Finding a crystal with a chosen elastic constant C12 among crystals that contain bismuth

For a set of 14 crystals that contain bismuth, the task is to find one with an elastic constant C12 of 88.64 GPa, within 4.00 GPa. Candidates are calculated one by one with MACE-MPA-0 in MACE 0.3.16.

Earlier calculations provide the formation energy of each candidate, as listed below.

| candidate | structure | formation energy (eV/atom) |
|---|---|---|
| LaRuBi2O6 | R3 | -1.7184 |
| ScGaBi2O6 | R-3 | -2.0608 |
| NaZr2BiO6 | R3 | -2.7175 |
| Sc2AlBiO6 | R32 | -2.7425 |
| AlInBiP | P3m1 | -0.0542 |
| YAl2BiO6 | P-3m1 | -2.7426 |
| Al3BiO6 | R3 | -2.5867 |
| Zr5Bi3Sb | P6_3/mcm | -0.4391 |
| LiNiRhBi | F-43m | -0.1385 |
| YBiTeO2 | I4mm | -2.0340 |
| Zr2AuBiO6 | P4/mmm | -2.1775 |
| Li2BiAsO6 | R3 | -1.5196 |
| BaNaTiBiO6 | F-43m | -2.1837 |
| Hg2BiBr | R-3m | -0.1183 |

Among crystals that contain bismuth, a higher formation energy has mostly come with a lower elastic constant C12 in earlier results. The search used this to decide which candidate to try.

Zr5Bi3Sb is calculated first, with a result of 73.40 GPa. The value lies below the target. The next candidate, Li2BiAsO6, has a lower formation energy of -1.5196 eV/atom and gives 91.34 GPa. This crystal meets the target within the tolerance, which ended the search after two runs.